I tried to determine the biaxial strain in the (001) plane at which SnF4 (I4/mmm) reaches a density of 4.77 g/cm³, allowing a deviation of 0.02 g/cm³. All runs were done with PET-OMAD-S+D3(BJ) in UPET. The settings available to me were -1.6, -0.8, 0, +0.8 and +1.6 %, and no others.

I began with a run at 0 %, which gave 4.92 g/cm³.

The value so far was too high. Since stretching a crystal usually lowers its density, I moved to +1.6 %, which gave 4.77 g/cm³. That is close enough to the target of 4.77 g/cm³, and the search ended after two runs.